**Choosing the share of Bi replaced by Sb for a wanted lattice parameter a of Bi2TeSe2 (single layer)**

Which share of Bi replaced by Sb brings the lattice parameter a of Bi2TeSe2 (single layer) to 4.21 Å, within 0.01 Å? PBE calculations in GPAW give the answer. We can run at 0, 25, 50, 75 and 100 % only.

A first run at 25 % yields 4.24 Å. This is above the target. With a single run the direction is unclear, so 0 % is tried next: 4.27 Å. Drawing a straight line through the last two results puts the target near 50 %. The closest available setting is 50 %, which gives 4.21 Å. With this result inside the tolerance, the search is complete.